This search runs through 13 crystals of space group P6_3mc one at a time, calculating the maximum zone-centre phonon frequency without LO shift with r2SCAN in the unnamed plane-wave code, until one gives 350.83 cm⁻¹ within 30.00 cm⁻¹. Known values of the mean nearest-neighbour distance, from previous calculations, for all candidates:

| candidate | mean nearest-neighbour distance (Å) |
|---|---|
| LaAuPb | 3.0004 |
| TiGeO4 | 1.7426 |
| WSiC2 | 1.9311 |
| SnC | 2.1848 |
| CuS | 2.2352 |
| CuCSN | 1.4687 |
| SiSn | 2.6017 |
| TaGeC2 | 2.0270 |
| TaSiC2 | 1.9606 |
| HfGeO4 | 1.7650 |
| VSiC2 | 1.9056 |
| TiRuWC | 2.2534 |
| ZnTe | 2.6458 |

The choice of the next candidate follows a trend from earlier results for crystals of space group P6_3mc: where the mean nearest-neighbour distance is larger, the maximum zone-centre phonon frequency without LO shift is mostly lower.

The calculation for TiGeO4 comes first and yields 1052.59 cm⁻¹. The result exceeds the target. Next comes TiRuWC, whose mean nearest-neighbour distance is larger at 2.2534 Å. Result: 675.58 cm⁻¹. A straight line through the last two results puts the target at a mean nearest-neighbour distance of about 2.6934 Å. Of the remaining candidates, ZnTe comes nearest (2.6458 Å) and gives 200.39 cm⁻¹. Fitting a straight line to the last two points places the target near a mean nearest-neighbour distance of 2.5216 Å. SiSn, with 2.6017 Å, is nearest among those left and yields 352.90 cm⁻¹. The crystal meets the criterion, so no further candidate is needed. Total: four runs.